A search of crystals that contain mercury for a specified band gap

This section identifies a crystal among 9 crystals that contain mercury whose band gap equals 2.47 eV within 0.05 eV. Each candidate is calculated in turn with PBEsol+D3(BJ) in SIESTA 5.4.2.

The following table collects the volume per atom of each candidate as obtained in earlier calculations.

\begin{tabular}{lr}
\hline
candidate & volume per atom (Å³) \\
\hline
Hg3TeS2 (P3m1) & 27.55 \\
CdHg2S3 (Cm) & 24.21 \\
Mg2Hg2SeS3 (Fmm2) & 24.53 \\
Al2HgS4 (I-4) & 21.03 \\
HgTe (zinc blende) & 34.33 \\
Mg3BeHg3S7 (R3m) & 22.16 \\
Zn2HgTe2Se (P3m1) & 27.70 \\
Cd2HgSeS2 (Cm) & 25.01 \\
GaHgSbS (R3m) & 26.06 \\
\hline
\end{tabular}

The choice of candidates follows a trend seen in earlier results for crystals that contain mercury. In these, a larger volume per atom usually comes with a smaller band gap. Our first calculation, for Mg2Hg2SeS3, gives 1.16 eV. To bring the value up, we move to Al2HgS4, which has a smaller volume per atom (21.03 Å³). Its result is 2.49 eV. This makes it the crystal sought, and the search stops here.